Search over thickness of a film with (11-20) faces for a given ionisation energy of Ga2AsP (R3m)

Aim: find the thickness of a film with (11-20) faces at which the ionisation energy of Ga2AsP (R3m) reaches 5.479 eV, within 0.007 eV. Calculations with HSE06@PBE in GPAW answer this. These calculations start from structures relaxed with another method, r2SCAN. Calculations can be done at 5.9, 7.8, 9.8 and 11.8 Å and at no other setting.

The search starts at 7.8 Å. The result is 5.520 eV. The value so far is too high. A second run follows at 5.9 Å, to see which way to go. Result: 5.594 eV. The value moved away from the target. So the next run goes the other way, to 9.8 Å. It gives 5.484 eV. The run at 9.8 Å gives 5.484 eV. This meets the target of 5.479 eV. Total: three runs.

Below is the full list of runs, in the order they were carried out.

| thickness (Å) | ionisation energy (eV) |
|---|---|
| 7.8 | 5.520 |
| 5.9 | 5.594 |
| 9.8 | 5.484 |